Which of the crystals of four elements reaches the wanted shear modulus?

The goal is a shear modulus of 146 GPa, within 6 GPa, among 16 crystals of four elements. We calculate candidates one by one with PET-MAD-S 1.6 in UPET 0.3.1. The following table gives the mean nearest-neighbour distance of the candidates, taken from earlier calculations.

| candidate | mean nearest-neighbour distance (Å) |
|---|---|
| Cs2SnBr3Cl3 (R3m) | 2.808 |
| Hf2TiNbN4 (Imma) | 2.202 |
| TaWSiC (P3m1) | 2.306 |
| Pb4Te2SeS (P2/m) | 3.107 |
| CdSn2Pb3S6 (Pm) | 2.820 |
| HfNb2WN4 (Pmm2) | 2.183 |
| BaZnPdSb2 (P4/nmm) | 2.918 |
| TiTaSi2Ge2 (F222) | 2.570 |
| HfAlN2F (P-6m2) | 1.923 |
| HfTa2MoC4 (R3m) | 2.224 |
| Zr2HfTiSi4 (Pm) | 2.552 |
| Hf2NbCN2 (Imm2) | 2.238 |
| In2Ag2Te3S (C2) | 2.630 |
| Si4Ge4SnPb3 (P1) | 2.495 |
| ZrHfCN (Pm) | 2.281 |
| Ba4HCl4F3 (I-42m) | 2.844 |

Earlier results for crystals of four elements show that those with a larger mean nearest-neighbour distance mostly have a lower shear modulus. We use this to guide the choice. We begin with Zr2HfTiSi4 and obtain a shear modulus of 91 GPa. The result is too low. Next comes Hf2NbCN2, whose mean nearest-neighbour distance is smaller at 2.238 Å, and it yields 134 GPa. From the last two points, a straight line gave about 2.150 Å for the mean nearest-neighbour distance at the target. HfNb2WN4, with 2.183 Å, was nearest among those left and gave 175 GPa. We need a lower result, so we take HfTa2MoC4, with a larger mean nearest-neighbour distance of 2.224 Å. The calculation gives 149 GPa. HfTa2MoC4 gives 149 GPa and so meets the target of 146 GPa.